Which of 11 crystals of three elements has a mean nearest-neighbour distance of 2.32 Å, to within 0.04 Å? To answer this, candidates are calculated one after another with PBE+D3(BJ) in ABINIT.

For all candidates, the mean atomic mass is available in advance, as shown below.

```
candidate   structure  mean atomic mass (u)
SnSeS      I2_12_12_1                  76.6
BiClO          P4/nmm                  86.8
AlHO2          Cmc2_1                  15.0
In2PN           P-4m2                  68.7
SnSeS              Cc                  76.6
Hg2PI             R3m                 139.8
SiPbN2           P3m1                  65.8
Ga2TeSe           R3m                  86.5
Al4SeS3         P-3m1                  35.4
ZnSn3O4          I4mm                  60.7
B4PN3           P-6m2                  14.5
```

Earlier results for crystals of three elements show that those with a higher mean atomic mass mostly have a larger mean nearest-neighbour distance. This guides the choice of candidates.

The first candidate is B4PN3, with a calculated mean nearest-neighbour distance of 1.57 Å. This is too low, so a crystal with a higher mean atomic mass is taken next. The choice is SnSeS (I2_12_12_1), with a mean atomic mass of 76.6 u, and it gives 2.47 Å. A straight line through the last two results puts the target at a mean atomic mass of about 66.2 u. Of the remaining candidates, SiPbN2 comes closest, at 65.8 u, and gives 1.89 Å. Since the result is too low, the search moves to a higher mean atomic mass. The candidate In2PN, whose mean atomic mass is 68.7 u, gives 2.31 Å. In2PN meets the target with 2.31 Å, after four runs.